At what strain along [010] under uniaxial stress does the density of TiMo2 (Fmmm) come to 8.363 g/cm³, within 0.006 g/cm³? To answer this, we carried out PBE calculations with VASP 6.6.1. The setting can take only the values -2, -1, 0, +1 and +2 %, and no other values were available for the calculations.

The first run, at 0 %, gives 8.337 g/cm³.

At this point the value is too low. It is known that stretching a crystal usually lowers its density. Following this, we chose −1 %, which gives 8.367 g/cm³.

With this, the target of 8.363 g/cm³ is met within the tolerance, and the search is finished after two runs.

An interpolation between the runs places the exact target of 8.363 g/cm³ at about −0.87 %.